We want to find the biaxial strain in the (0001) plane at which the strain normal to the plane of Al3GaSb4 (R3m) reaches -0.743 %, within 0.070 %. To answer this, we run calculations with PBE in VASP 6.6.1. Our runs are limited to the settings -1.5, -0.75, +0.75 and +1.5 %.

We start at +0.75 % and obtain -0.367 %.

The current value is too high, and a crystal that is stretched in a plane usually gets thinner across it. The next setting is therefore +1.5 %. It returns -0.722 %. Since the value is within the tolerance, the search ends.